Here the goal is a density of 5.507 g/cm³ for CsPbI2Cl (Pmmm), within 0.050 g/cm³, and the setting to vary is pressure. All runs use PBE in VASP. As for the grid, it covers 0, 1, 2, 3 and 4 GPa and nothing in between, since no other settings could be run.

I began at 2 GPa and got 5.090 g/cm³. Given that pressure raises the density and that the result is too low, 4 GPa is next. That run returned 5.478 g/cm³. With that, the target is met within tolerance and no further runs are needed.